## Finding a chosen minimum direct gap among crystals of three elements

The target is a minimum direct gap of 1.83 eV, within 0.20 eV. There are 10 crystals of three elements to choose from. Candidates are calculated one by one, using HSE06@PBE in GPAW 26.7.0. The geometries were not relaxed in this step. They had been relaxed with r2SCAN before.

The mean atomic mass is already available for all candidates. The table gives it.

| candidate | mean atomic mass (u) |
|---|---|
| Zn2SeS (P-4m2) | 60.4 |
| BiOF (Fddd) | 81.3 |
| YInF6 (P4/mmm) | 39.7 |
| Al2HgTe4 (I-4) | 109.3 |
| Mg2SiO4 (P-3m1) | 20.1 |
| MgGeP2 (Pna2_1) | 39.7 |
| CsPt2S3 (R-3m) | 103.2 |
| InAgO2 (R-3m) | 63.7 |
| Al2AsP (P-4m2) | 40.0 |
| Si5GeN8 (Pm) | 23.2 |

Among crystals of three elements, a higher mean atomic mass mostly goes with a smaller minimum direct gap. Earlier results show this. We use it to pick the next candidate. MgGeP2 is calculated first. The result is 2.35 eV. This lies above the target. A higher mean atomic mass should help. Al2AsP is taken next, with a mean atomic mass of 40.0 u. The result is 2.15 eV. The value is too high. The next crystal, Zn2SeS, has a higher mean atomic mass: 60.4 u. It gives 2.68 eV. Against the rule of thumb, Zn2SeS moved the result away from the target. The mean atomic mass is not the only factor. The search continues. A higher mean atomic mass should bring the value down, so BiOF is chosen, with 81.3 u. Its result is 4.39 eV. This step went the wrong way. BiOF was chosen for its mean atomic mass, but the result moved away. The mean atomic mass alone does not decide. The search continues. As the last value lies above the target, Al2HgTe4, with a higher mean atomic mass of 109.3 u, follows. It yields 1.86 eV. That is close enough to 1.83 eV. So this crystal is the answer. It took five runs.